I am looking for a crystal among 11 crystals that contain indium whose maximum zone-centre phonon frequency without LO shift is 338 cm⁻¹, give or take 20 cm⁻¹. Each candidate is calculated separately with MACE-MPA-0+D3(BJ) in MACE.

I collected the bulk modulus of the candidates from earlier calculations in the following table.

\begin{tabular}{lr}
\hline
candidate & bulk modulus (GPa) \\
\hline
Sc2GaInO6 (P-3m1) & 154.77 \\
Y2Sc2InN5 (I4mm) & 179.87 \\
In2CuAuO4 (C2/m) & 108.44 \\
In5Sb2As3 (R3m) & 49.28 \\
Al2Ga2InSb5 (R3m) & 53.42 \\
Al3In2As4P (Imm2) & 76.86 \\
In2TeSe (P6\_3mc) & 24.76 \\
ScZn3InO6 (R3m) & 138.57 \\
GaIn3Se4 (Cm) & 28.14 \\
In6SbAsP4 (Cm) & 64.71 \\
Y2GaInS6 (P-6m2) & 75.81 \\
\hline
\end{tabular}

Among crystals that contain indium, a higher bulk modulus has mostly gone with a higher maximum zone-centre phonon frequency without LO shift in earlier results, so I chose the next candidate on that basis.

For Y2GaInS6, the first candidate, I get 361 cm⁻¹. The value lies above the target, which points to a lower bulk modulus. The next candidate is Al2Ga2InSb5, with 53.42 GPa, and it yields 300 cm⁻¹. From the last two runs, a straight line reaches the target at a bulk modulus of about 67.37 GPa. I took In6SbAsP4 (64.71 GPa), the nearest one left, and got 327 cm⁻¹. That is within tolerance of the target, so this is the crystal the search was for.